The aim here is to find the share of Cd replaced by Zn at which CdSe (zinc blende) attains a lattice parameter a of 5.942 Å, to within 0.020 Å. The answer comes from calculations with PBE, run in GPAW. Calculations are available only at the following settings: 0, 25, 50, 75 and 100 %.

Starting at 100 % gives a value of 5.730 Å. Since the first run already used an extreme setting and its result came out too low, there was no choice about the direction of the next step. That step was 75 %, with a result of 5.844 Å. On a linear estimate from the last two runs, the target lies near 54 %. The nearest setting on offer is 50 %, with a result of 5.955 Å. That is close enough to the target of 5.942 Å, so the search stops after three runs.

Taken together, the runs described above are set out in the table that follows, in chronological order.

| share replaced (%) | a (Å) |
|---|---|
| 100 | 5.730 |
| 75 | 5.844 |
| 50 | 5.955 |